# Finding the share of Cl replaced by F that gives NaCl (rock salt) a target lattice parameter a

Goal of this workflow: a lattice parameter a of 4.7228 Å (within 0.0500 Å) for NaCl (rock salt), reached by adjusting the share of Cl replaced by F. Each run is a PBE calculation in VASP 6.6.1. You can choose from 0, 25, 50, 75 and 100 %. Other settings cannot be run.

To begin, we calculate at 50 %. The result is 5.3113 Å. That is too high, and one run does not tell us which way to go, so we try 0 % next. It gives 5.6932 Å. The last step went the wrong way, so we turn around and try 100 %, on the other side. It gives 4.6963 Å. This meets the target within the tolerance. The search took three runs in total. An interpolation between the calculated points puts exactly 4.7228 Å at around 97.8 %.